Finding the right pressure for the lattice parameter c of LiNbO3 (R-3c)

We looked for the pressure that brings the lattice parameter c of LiNbO3 (R-3c) to 13.3407 Å, with a tolerance of 0.0200 Å, using PET-OMAD-S in UPET. Only the settings 0, 4, 8, 12 and 16 GPa were possible for the runs.

At 0 GPa, the result is 13.6603 Å. So far the value is too high. We know that pressure usually shortens the lattice parameters, so the next step was 8 GPa, which gave 13.4323 Å. The linear estimate from the last two runs is about 11.2 GPa. We used 12 GPa, the nearest available setting, which gives 13.3285 Å. This meets the target of 13.3407 Å within the tolerance, which ends the search.